## Screening crystals that contain cadmium for a target volume per atom

Using SevenNet 0.13.0 with SevenNet-0, candidates from 10 crystals that contain cadmium are calculated one by one until one has a volume per atom of 14.3 Å³ within 0.7 Å³.

For guidance, the known mean atomic mass of each candidate appears in the following table.

\begin{tabular}{lrr}
\hline
candidate & structure & mean atomic mass (u) \\
\hline
Sc2Cd3SnO8 & Cm & 48.13 \\
Cd2SiGeO6 & R3 & 42.15 \\
Zn3CdO4 & P3m1 & 46.57 \\
CdPbSe2 & R-3m & 119.39 \\
GdCd2 & cubic Laves & 127.36 \\
Sc2Cd3O6 & R3m & 47.56 \\
CdAl2O4 & spinel & 32.91 \\
Cd2SeS & R3m & 83.96 \\
CsCdI3 & cubic perovskite & 125.20 \\
Zn2CdSb2P4 & P-42m & 67.84 \\
\hline
\end{tabular}

The choice is guided by earlier results for crystals that contain cadmium: where the mean atomic mass is higher, the volume per atom is mostly larger too.

First up: CdPbSe2, with a volume per atom of 26.7 Å³. With the value too high, Zn2CdSb2P4 is tried next for its lower mean atomic mass of 67.84 u. Result: 24.3 Å³. Too high. Turning to a lower mean atomic mass, the next candidate is Cd2SiGeO6 (42.15 u), which gives 11.3 Å³. Linear estimate: a mean atomic mass near 48.08 u. The closest remaining candidate is Sc2Cd3SnO8 at 48.13 u, which yields 14.4 Å³. With a result matching 14.3 Å³, this crystal is the one looked for. It took four runs.